Calculations with PET-OMAD-S in UPET determine which pressure brings the density of W5MoN6 (P-6m2) to 15.53 g/cm³, within 0.04 g/cm³. For this search, runs are limited to 0, 5, 10 and 20 GPa.

A first calculation at 0 GPa gives 15.10 g/cm³.

So far the result is too low. It is known that pressure raises the density. The next setting is therefore 10 GPa, and it yields 15.51 g/cm³. This is within the tolerance of the target, and the search stops after two runs.